The question was at which pressure the volume per atom of SiO2 (P3_121) would reach 13.39 Å³, within 0.20 Å³. Calculations with PBEsol in the unnamed plane-wave code were used to answer it. Only the settings -2, -1, 0, 1.8, 4.2, 9, 30 and 60 GPa were open to calculation.

A first run was made at 0 GPa. It gave 12.83 Å³.

The value obtained so far was too low. Since pressure lowers the volume per atom, the next run used -1 GPa, which gave 13.29 Å³.

With this value inside the tolerance, the search was complete after two runs.